# Which of the crystals that contain tungsten has the wanted density

The question was which of 14 crystals that contain tungsten had a density of 17.2 g/cm³, within 0.4 g/cm³. I calculated the density for one candidate at a time with AM05 in SIESTA 5.4.2. Here is the mean atomic mass for each candidate, which was known beforehand.

| candidate | structure | mean atomic mass (u) |
|---|---|---|
| Sr2WO4 | I4/mmm | 60 |
| Ta3WSi2 | C2 | 130 |
| NbWMo2Ge8 | Pmmm | 87 |
| W3Mo | P4/mmm | 162 |
| TiVWN3 | Imm2 | 54 |
| AlWO4 | Cmmm | 46 |
| Hf3VWC5 | R3m | 83 |
| WMo3 | P2/m | 118 |
| TaNbRuW | F-43m | 140 |
| MgWO4 | P2/c | 45 |
| Au3W | Fm-3m | 194 |
| Nb3VWC5 | R3m | 57 |
| W3O8 | Cmmm | 62 |
| W2MoN3 | P3m1 | 84 |

For crystals that contain tungsten, a higher mean atomic mass had mostly gone with a higher density in earlier results. I chose candidates with that in mind.

1. The first candidate was TiVWN3, and its density came out as 9.7 g/cm³.
2. That was too low, so I took a crystal with a higher mean atomic mass next: Ta3WSi2, with a mean atomic mass of 130 u. It gave 14.1 g/cm³.
3. A straight line through the last two results put the target at a mean atomic mass of about 184 u. Of the crystals left, Au3W came nearest (194 u), and it gave 19.5 g/cm³.
4. From a linear estimate based on the last two results, the target corresponded to a mean atomic mass of roughly 167 u. The closest remaining candidate was W3Mo, at 162 u, which gave 17.2 g/cm³.

Since that was close enough to 17.2 g/cm³, this crystal was the one sought.